**Selecting from crystals of three elements by volume per atom**

Target: a volume per atom of 12.061 Å³, within 0.600 Å³, among 9 crystals of three elements. Candidates are computed one by one using PET-OMat-S in UPET 0.3.1.

Each candidate with its known mean atomic mass:

```
candidate          mean atomic mass (u)
CsPbCl3 (I4/mcm)                     89
TiNi6Si4 (P-6m2)                     47
Cu2PdSn (F-43m)                      88
La3InC (Pm-3m)                      109
Hf2NiRu (Heusler)                   129
Al3NiRu2 (P-3m1)                     57
Ca2Cu6P5 (I4/mmm)                    47
Zn2SeS (Pmc2_1)                      60
WSeO2 (P4/mmm)                       74
```

Following earlier results for crystals of three elements, in which a higher mean atomic mass mostly came with a larger volume per atom, the choice is made accordingly.

1. For WSeO2, the first candidate, the result is 18.663 Å³.
2. Since the value is too high, we pick TiNi6Si4 with its lower mean atomic mass (47 u) and obtain 11.987 Å³.

That is within tolerance. This crystal is the one looked for, and the search ends.